A volume per atom of 26.2 Å³, within 0.8 Å³, is sought among 15 crystals of two elements. Candidates are calculated one after another with BLYP+D3(BJ) in the unnamed plane-wave code.

Each candidate's mean atomic mass is known beforehand, as listed below.

```
candidate,structure,mean atomic mass (u)
Fe2Ge,P6_3/mmc,61.44
NaBi,P4/mmm,115.98
SnO2,rutile,50.24
AlNi,CsCl type,42.84
CdS,zinc blende,72.23
HfPd,CsCl type,142.46
SnAs,rock salt,96.82
BaZn,CsCl type,101.36
TiC,rock salt,29.94
CdF2,fluorite,50.14
YSe,rock salt,83.94
Ta2C,CdI2 type,124.64
AlIr,CsCl type,109.60
PbTe,CsCl type,167.40
HgS,zinc blende,116.33
```

Earlier results for crystals of two elements show that those with a higher mean atomic mass mostly have a larger volume per atom. This trend guided the choice of candidates. The first candidate is TiC. Its volume per atom is 9.8 Å³. This is too low. A crystal with a higher mean atomic mass is next. This is NaBi, with a mean atomic mass of 115.98 u. It gives 26.1 Å³. This is the crystal that was looked for. No further crystals were checked.